Finding the biaxial strain in the (001) plane that gives ZrAlCN (P4/mmm) a target volume per atom

The aim of this search is to find the biaxial strain in the (001) plane at which the volume per atom of ZrAlCN (P4/mmm) reaches 10.94 Å³, within 0.02 Å³. The question is answered with PET-OMAD-S calculations in UPET. Only the settings -1.5, -0.75, 0, +0.75 and +1.5 % are available for the runs.

As a starting point, a run at -1.5 % yields 10.83 Å³. Stretching a crystal usually gives it more volume, as is known from physics. With the current value too low, this fixes the side on which the next setting lies, and -0.75 % was therefore run. Its result was 10.95 Å³. With this result the target of 10.94 Å³ is met within the tolerance, and the search ends.